This search covers 10 films that contain aluminium. The goal is a surface energy of 0.78 J/m² within 0.04 J/m², and candidates are calculated one after another using PET-MAD-S 1.6+D3(BJ) in UPET. Previous calculations provide the mean nearest-neighbour distance for every candidate:

| candidate | crystal structure | film | mean nearest-neighbour distance (Å) |
|---|---|---|---|
| Al2In2AsN3(010) | Cm | 5.3 Å | 1.9798 |
| AlInO3(10-10) | P6_3/mmc | 11.3 Å | 1.9065 |
| ZnAlPS(11-20) | R3m | 9.6 Å | 2.2847 |
| ScAlN2(110) | P4/mmm | 6.4 Å | 2.0611 |
| NbAlO4(100) | C2/m | 11.7 Å | 1.8582 |
| Al2GaBSb2As2(010) | Cm | 6.0 Å | 2.3072 |
| AlInAs2(11-20) | R3m | 8.4 Å | 2.4767 |
| Al2O3(0001) | R-3c | 8.7 Å | 1.7882 |
| Al2SbP(11-20) | R3m | 4.1 Å | 2.3835 |
| AlGaInSb3(100) | Imm2 | 6.6 Å | 2.6795 |

Earlier results for films that contain aluminium show that those with a larger mean nearest-neighbour distance mostly have a lower surface energy. We use this to guide the choice of the next candidate.

Starting with ScAlN2(110), we obtain 1.61 J/m². To bring the value down toward the target, we try a larger mean nearest-neighbour distance. AlGaInSb3(100), at 2.6795 Å, gives 0.69 J/m². That is below the target, so the next candidate should have a smaller mean nearest-neighbour distance: AlInAs2(11-20), whose mean nearest-neighbour distance is 2.4767 Å. It gives 0.79 J/m². This crystal meets the target of 0.78 J/m² within the tolerance, so it is the one we were looking for, found after three runs.